This search asks which biaxial strain in the (001) plane gives BAs (zinc blende) a volume per atom of 13.63 Å³, with a tolerance of 0.06 Å³. The answer comes from a series of calculations with PBEsol in VASP. Only -3, -1.5, 0, +1.5 and +3 % are available as settings for the runs, and any answer must be chosen from among them.

At -3 %, the starting point of the search, the result is 13.03 Å³. With a value that is too low, we can use what physics tells us to pick the next setting. In this case stretching a crystal usually gives it more volume, which points toward 0 %, and that setting gives 13.63 Å³. This is close enough to 13.63 Å³ to count as a match, so no further runs are needed. In total we made two runs.